# Tuning the work function of ZrSnSe2S2 (single layer) by biaxial strain in its plane

Here we look for the biaxial strain in its plane at which the work function of ZrSnSe2S2 (single layer) equals 5.913 eV, within 0.010 eV, based on WC calculations in GPAW 26.7.0. Before these calculations, all structures had been relaxed with PBE. Runs are available only at the following settings: -1.2, 0, +1.2 and +2.4 %.

A first run at 0 % yields 6.013 eV. The value is above the target, and a single run cannot tell the direction. A second run at +1.2 % gives 6.099 eV. A linear estimate based on the last two runs suggests -1.4 %. Since -1.2 % is the nearest setting available, that is where the next run goes. It gives 5.919 eV. This result is close enough to the target of 5.913 eV, and the search stops after three runs.